Our goal was a volume per atom of 10.924 Å³, within 0.010 Å³, for Zn2GeSnO6 (R3). The question was which biaxial strain in the (10-10) plane gave this, and we found out by calculation with SevenNet-0 in SevenNet 0.13.0. We could only run calculations at -0.8, 0, +0.8 and +1.6 %, so we limited the search to these settings.

As a starting point we chose 0 %. The result was 10.827 Å³. We were too low at this stage. Since stretching a crystal usually gives it more volume, we moved to +0.8 %, on the side that should correct this. That run gave 10.927 Å³. The value lay within the tolerance, and the search was complete after two runs. By interpolating between the runs, we found that the value would be exactly 10.924 Å³ at about +0.776 %.